Search over strain along [001] under uniaxial stress for a target minimum direct gap of GaAlN2 (P-4m2)

The target was a minimum direct gap of 3.104 eV for GaAlN2 (P-4m2), with a tolerance of 0.010 eV, and the setting to find was the strain along [001] under uniaxial stress. All runs used LDA in Quantum ESPRESSO. The calculations could only be run at -3, -1.5, 0, +1.5 and +3 %.

Starting at 0 %, I got 3.018 eV. Too low, and one point was not enough to know the direction. A second run at −1.5 % gave 3.073 eV. The last two runs, joined by a straight line, pointed to about −2.3 %. The closest setting I could use was −3 %, and it gave 3.123 eV. No setting hit the target. The results for −3 % and −1.5 %, which are neighbours among the available settings, bracketed 3.104 eV, but neither was within the tolerance. The closest was −3 % at 3.123 eV, and a straight line between the two results reaches the target at about −2.4 %.